Calculations with PBE, performed in GPAW, are used to determine the biaxial strain in the (111) plane at which Fe3Ni (Cu3Au type) attains a maximum atomic spin moment of 1.875 μB, within 0.010 μB. Structural relaxation preceded these calculations and was performed with PBEsol. The setting can take only the values -3.6, -2.4, -1.2 and 0 %, and no others are available for calculation.

The first run, at −2.4 %, gives 1.666 μB. This value is too low, and a single run does not show which way to go. A second run is therefore made at −1.2 %, giving 1.762 μB. The straight line through the two most recent points crosses the target at about +0.2 %. A run at 0 %, the nearest available setting, gives 1.878 μB. As this is within the tolerance of the target value, no further runs were made. The search required three runs.